How to set the strain along [111] under uniaxial stress so that YRh3C (Pm-3m) reaches a chosen mean nearest-neighbour distance

The question is at which strain along [111] under uniaxial stress the mean nearest-neighbour distance of YRh3C (Pm-3m) reaches 2.2311 Å, within 0.0003 Å. I answered it with PET-OMAD-S calculations in UPET 0.3.1. The settings available are -1.5, 0, +1.5 and +3 %. No other values can be run.

The first run, at −1.5 %, gives 2.2228 Å. At this point the result is too low. The physics helps here: stretching a crystal usually moves its atoms apart. So +1.5 % is the sensible next step, and it returns 2.2301 Å. The last step helped but fell short, so the next run goes further, to +3 %. The result is 2.2309 Å. That meets the target within the tolerance, and the search ends here.

Here is the full list of runs, in the order I ran them:

```
strain (%)  mean nearest-neighbour distance (Å)
−1.5                                     2.2228
1.5                                      2.2301
3                                        2.2309
```